Choosing the pressure for a target band gap in MgVAsO6 (Cm)

This section looks for the pressure that brings the band gap of MgVAsO6 (Cm) to 1.996 eV within 0.001 eV. Each run is a PBEsol calculation in Quantum ESPRESSO. Runs can only be done at the following settings: 0, 1.5, 3 and 4.5 GPa.

We start at 0 GPa and get 2.217 eV. The first run, at the outermost setting, gave a value that is too high. With that, the search can only move in one direction. Next comes 3 GPa, with a result of 1.998 eV. The direction was right but the step was too small. Going on to 4.5 GPa, we get 1.996 eV. That falls within the tolerance, so the search is finished.